### Search over biaxial strain in the (001) plane for the mean nearest-neighbour distance of BaHf2PbO6 (P4/mmm)

Sought: the biaxial strain in the (001) plane that gives BaHf2PbO6 (P4/mmm) a mean nearest-neighbour distance of 2.240 Å ± 0.003 Å. Method: MACE-MPA-0. Program: MACE 0.3.16. Calculations are available only at -4.5, -3, -1.5 and 0 %.

The search begins at 0 % with a result of 2.260 Å. The result is too high. The next setting, -3 %, was taken on the side indicated by the fact that stretching a crystal usually moves its atoms apart. It gave 2.218 Å. The straight line through the previous two results meets the target at roughly -1.4 %, so the next run is at -1.5 %, the closest setting available. It gives 2.241 Å. The deviation from the target 2.240 Å is within the tolerance, so the search stops here.